Which of 12 crystals of three elements has a Young's modulus of 157.48 GPa, within 10.00 GPa? Candidates are calculated one after another with PBEsol, run in VASP 6.6.1. The candidates and their mean nearest-neighbour distance, taken from earlier calculations:

| candidate | structure | mean nearest-neighbour distance (Å) |
|---|---|---|
| Ca3PbO | Pm-3m | 2.6010 |
| LiMgAs | Pnma | 2.6396 |
| CdSnO3 | R32 | 2.1146 |
| ZrGeO4 | P4/nbm | 1.8604 |
| B4AsP3 | P-43m | 1.9769 |
| LiNbO3 | P4mm | 1.9254 |
| NiIrRu2 | P-6m2 | 2.5700 |
| Tl2MoO6 | P-31m | 1.9976 |
| Cd4Te3S | Cm | 2.6726 |
| InPtSn | Pmmn | 2.7544 |
| CdSn3S4 | Pm-3m | 2.8291 |
| K2PtCl6 | Fm-3m | 2.5644 |

Among crystals of three elements, a larger mean nearest-neighbour distance has mostly gone with a lower Young's modulus in earlier results. The choice is guided by this. A first calculation, for CdSnO3, gives 132.44 GPa. The result is too low, so a crystal with a smaller mean nearest-neighbour distance is taken next: Tl2MoO6, with 1.9976 Å. It gives 150.71 GPa. This crystal matches the target, so the search is stopped. Total: two runs.